Calculations with GFN1-xTB in tblite were made to find at which biaxial strain in the (11-20) plane the volume per atom of SiSn (R-3m) would come to 27.28 Å³, with a tolerance of 0.04 Å³. No settings other than -1, 0, +1 and +2 % could be used for the runs.

The first run, at −1 %, gave 27.02 Å³. The value obtained so far was too low. Since stretching a crystal usually gives it more volume, the next run used +1 %, which gave 27.54 Å³.

A linear estimate from the last two runs placed the target near 0.0 %. The run was made at the nearest available setting, 0 %, and gave 27.29 Å³. This result met the target of 27.28 Å³ within the tolerance, which ended the search after three runs.